Question: what pressure gives NaZnHCl2 (Pmmm) a mean nearest-neighbour distance of 2.226 Å, within 0.009 Å? The runs below use PBEsol as implemented in VASP 6.6.1. Available settings: 0, 5, 10, 15 and 20 GPa. Calculations at other settings are not possible.

Starting at 0 GPa, I get 2.296 Å. So far the result is too high. Because pressure usually brings the atoms closer together, the next run used 10 GPa. It gives 2.185 Å. A straight line through the last two runs reaches the target at about 6.3 GPa. The nearest available setting is 5 GPa, which gives 2.231 Å. This result lies within the tolerance of the target, and I stop after three runs.

The table below lists every run described above, in the order I made them.

| pressure (GPa) | mean nearest-neighbour distance (Å) |
|---|---|
| 0 | 2.296 |
| 10 | 2.185 |
| 5 | 2.231 |